Our goal is a formation energy of -1.27 eV/atom, within 0.08 eV/atom, and the candidates are 15 crystals that contain molybdenum. Each is calculated separately with r2SCAN+D3(BJ) using the unnamed code.

The mean atomic mass is already known for every candidate, and the table below lists it.

```
candidate           mean atomic mass (u)
MoSn3S8 (P-6m2)                    59.05
Mo2SeS3 (Pm)                       61.18
WMo3SeS7 (Cm)                      64.59
BaMo3Te3 (P6_3/m)                 115.43
WMoTe2Se2 (P3m1)                  115.49
MoSiSn (P3_212)                    80.92
Mo2Te3Se (P3m1)                   108.95
LaCuMo2O6 (P4/mmm)                 49.04
MoTeSe (Pnma)                     100.84
MoN (WC type)                      54.98
TiReWMoS8 (Pmm2)                   64.20
CuRuMo2 (Cmmm)                     89.13
TaMo3S8 (Imm2)                     60.44
VMoO5 (P4/n)                       32.41
TaMo3Se8 (Cm)                      91.71
```

The choice of candidates is guided by what earlier results show for crystals that contain molybdenum, namely that those with a higher mean atomic mass mostly have a higher formation energy.

Our first calculation is for MoN, and it returns a formation energy of -0.46 eV/atom. Being above the target, the result points toward a lower mean atomic mass, so we calculate VMoO5 (32.41 u) and find -2.31 eV/atom. From the last two points, a straight line reaches the target at a mean atomic mass of about 45.10 u. We therefore calculate LaCuMo2O6, whose mean atomic mass of 49.04 u is closest, and obtain -2.05 eV/atom. The results gathered so far, read alongside the rule that steered the search, point to a mean atomic mass somewhere between 49.04 u and 54.98 u for the crystal we are looking for. None of the remaining candidates lies in that range, so the search stops here. Of all the crystals computed, LaCuMo2O6 came nearest, at -2.05 eV/atom.